The density of crystals of three elements and a search for a set value

Among 13 crystals of three elements, we search for a density of 4.63 g/cm³, with a tolerance of 0.20 g/cm³. The density is calculated for one candidate after another, with r2SCAN in VASP.

The following table lists the mean atomic mass of the candidates, which is already known.

| candidate | structure | mean atomic mass (u) |
|---|---|---|
| HfSnO4 | I4_1/a | 60.2 |
| CsAlO2 | Fd-3m | 48.0 |
| Hf3Ge3N8 | C2 | 61.8 |
| MgCdSe2 | P-3m1 | 73.7 |
| Nb6PbS16 | Amm2 | 55.5 |
| Zn2Ge2Pb | I4/mmm | 96.6 |
| BaPtPb | P2_13 | 179.9 |
| Cs3Ag3Bi2 | P-6m2 | 142.5 |
| Al8SbAs7 | Pm | 53.9 |
| GeSn2Pb3 | Imm2 | 155.3 |
| SrBiO3 | C2/m | 68.9 |
| ZrRuAs | P-62m | 89.1 |
| TiTaCu6 | Pmm2 | 76.3 |

The choice was guided by earlier results for crystals of three elements. In that group, those with a higher mean atomic mass mostly have a higher density.

Our first candidate is ZrRuAs, with a calculated density of 9.00 g/cm³. The result is above the target. The next candidate should have a lower mean atomic mass. We choose CsAlO2, at 48.0 u. It gives 4.75 g/cm³. It meets the target within the tolerance. The search needed two runs to find this crystal.